Screening crystals of space group P4/mmm that contain oxygen for a chosen bulk modulus

In this exercise, the bulk modulus of 12 crystals of space group P4/mmm that contain oxygen is calculated candidate by candidate with MACE-MPA-0 in MACE 0.3.16, until one is found at 146.10 GPa within 3.00 GPa. Earlier calculations provide the mean nearest-neighbour distance for every candidate. These values are collected below.

```
candidate   mean nearest-neighbour distance (Å)
Sr2ZrRuO6                                2.1818
SrCdO2                                   2.4925
Sr2TiMnO6                                2.1022
BaRu2PbO6                                2.1686
Ca2NbAlO6                                2.0559
InSb2BrO4                                2.3444
GdTiSO2                                  2.2033
SrCaSn2O6                                2.2081
CaTa3Pb2O9                               2.1733
Ba2GePbO6                                2.1827
SrCaNb2O6                                2.1903
KLaCr2O6                                 2.0961
```

The choice is guided by a tendency seen in earlier results for crystals of space group P4/mmm that contain oxygen: a larger mean nearest-neighbour distance mostly goes with a lower bulk modulus. The first candidate is BaRu2PbO6. Its bulk modulus comes out as 164.01 GPa. This is too high, so a crystal with a larger mean nearest-neighbour distance is taken next: SrCaSn2O6, with a mean nearest-neighbour distance of 2.2081 Å. It gives 145.71 GPa. This crystal is therefore the one sought, and the search ends here.